At what pressure is the lattice parameter a of AlGaPN (P3m1) equal to 3.45 Å, within 0.01 Å? We settle this with PBEsol calculations in VASP. Only the settings 0, 1.5, 3 and 6 GPa can actually be computed here.

Our first calculation is at 0 GPa, and it gives 3.51 Å. So far the result is too high. We know that pressure usually shortens the lattice parameters. That points us to 3 GPa, and this run gives 3.48 Å.

A linear estimate from the last two points puts the target near 6.0 GPa, so we run at 6 GPa, the closest setting, and get 3.45 Å. That is within the tolerance, so the search ends here after three runs.